# Finding a wanted surface energy among films that contain magnesium

Which of 13 films that contain magnesium reaches a surface energy of 0.44 J/m², within 0.07 J/m²? PBE calculations in VASP test one candidate at a time.

The table lists the mean nearest-neighbour distance of each candidate, as known from earlier calculations.

```
candidate        crystal structure    film  mean nearest-neighbour distance (Å)
Li2MgCd(110)               Heusler   7.1 Å                                 2.84
Mg3ZnO4(010)                  C2/m   6.0 Å                                 2.01
Mg3CdO4(010)                  C2/m   4.6 Å                                 2.10
MgSnO3(0001)                   R-3   4.8 Å                                 1.95
MgZrO3(11-20)                  R3c  10.7 Å                                 2.02
MgCd2Se3(10-10)             P6_3mc   3.8 Å                                 2.57
Mg2ZnO3(010)                  C2/m   4.5 Å                                 2.03
Mg2CdO3(010)                  Immm   4.5 Å                                 2.17
Li3Mg2(010)                   C2/m   9.6 Å                                 2.89
Mg4SiGe(11-20)                R-3m   9.0 Å                                 2.71
MgZn4Te4Se(100)               Imm2   4.4 Å                                 2.56
MgZnTe2(110)                Pmc2_1   7.8 Å                                 2.65
Mg4CdS5(11-20)                 R3m   4.1 Å                                 2.38
```

The choice is guided by earlier results for films that contain magnesium: a larger mean nearest-neighbour distance has mostly come with a lower surface energy. First candidate: MgZrO3(11-20), with a surface energy of 1.42 J/m². To come down, the next choice is MgZn4Te4Se(100), whose mean nearest-neighbour distance of 2.56 Å is larger. It gives 0.20 J/m². From the last two results, a straight line points to a mean nearest-neighbour distance near 2.45 Å. Mg4CdS5(11-20) is nearest among those left, with 2.38 Å, and gives 0.43 J/m². That matches the target of 0.44 J/m², so this is the crystal sought, found after three runs.